## Looking for the biaxial strain in the (110) plane that gives Cu3N (ReO3 type) the wanted mean nearest-neighbour distance

Task: tune the biaxial strain in the (110) plane until Cu3N (ReO3 type) has a mean nearest-neighbour distance of 1.8857 Å, within 0.0010 Å. All runs are PBEsol in the unnamed code. The available settings are limited to -1.6, -0.8, 0, +0.8 and +1.6 %, and the answer must be sought among these.

Starting point 0 %, result 1.8822 Å. The value so far is too low. Since stretching a crystal usually moves its atoms apart, the next run uses +0.8 %, which gives 1.8856 Å. Close enough to 1.8857 Å, so we're done.